A volume per atom of 34.92 Å³, within 0.02 Å³, is targeted for CdTe (zinc blende) by varying the strain along [001] under uniaxial stress. All runs were made in LAMMPS 22 Jul 2025 with Stillinger-Weber. It should be kept in mind that calculations are possible at 0, +1.2, +2.4 and +3.6 % and at no other settings.

At +2.4 %, a value of 34.75 Å³ is obtained. The value so far is too low. Since stretching a crystal usually gives it more volume, the next run uses +3.6 %, which gives 34.92 Å³. This falls within the tolerance, so the search is complete after two runs.